**Search over share of Ge replaced by Ti for the target lattice parameter a of GeO2 (Pbcn)**

For GeO2 (Pbcn), we vary the share of Ge replaced by Ti and calculate the lattice parameter a with PBEsol in VASP 6.6.1 until it meets 4.505 Å, within 0.010 Å. Our setup supports runs at 0, 25, 50, 75 and 100 % only.

The search begins at 25 %, with a result of 4.403 Å.

The value lies below the target. A single run gives no direction, so we try 0 % next and obtain 4.326 Å.

A linear estimate from the last two runs puts the target near 58 %. We run at 50 %, the closest available setting, and obtain 4.478 Å.

The direction is right, the step too small. A run further on, at 100 %, yields 4.541 Å.

A straight line through the last two runs reaches the target at about 71 %. The nearest available setting is 75 %, which gives 4.503 Å.

This lies within the tolerance of the target, so the search ends here.